**Adjusting the biaxial strain in its plane to set the maximum zone-centre phonon frequency without LO shift of WS2 (single layer)**

To determine at which biaxial strain in its plane the maximum zone-centre phonon frequency without LO shift of WS2 (single layer) comes to 428 cm⁻¹ (within 1 cm⁻¹), we performed a series of PBE calculations with CP2K. Runs can be carried out only at 0, +1, +2 and +3 %, with no intermediate settings.

Starting at +3 %, we obtain 412 cm⁻¹. With the first run placed at one end of the range of settings and its result too low, all remaining candidates lie on a single side. Among them, +2 % comes next, and it gives 417 cm⁻¹. From a straight line through the last two points, the target should lie at roughly −0.2 %. The run at 0 %, the nearest setting available, yields 428 cm⁻¹. Since this is within the tolerance, the search is complete after three runs.